### Choosing the biaxial strain in the (100) plane to tune the strain normal to the plane of NbFePb2O6 (P4/mmm)

At which biaxial strain in the (100) plane does the strain normal to the plane of NbFePb2O6 (P4/mmm) reach 0.5 %, within 0.1 %? Calculations with PBEsol in VASP answer this. We can run at -1.5, -0.75, +0.75 and +1.5 % and at no other setting.

The run at +1.5 % comes first and gives -0.9 %.
The value so far is too low. Since a crystal that is stretched in a plane usually gets thinner across it, the next setting is +0.75 %, which gives -0.5 %.
Right direction, too short a step. Going on to -1.5 % gives 1.1 %.
A linear estimate from the last two runs puts the target at about -0.66 %, so we run the closest setting, -0.75 %, and get 0.5 %.
The target, 0.5 %, is met within tolerance, and the search ends.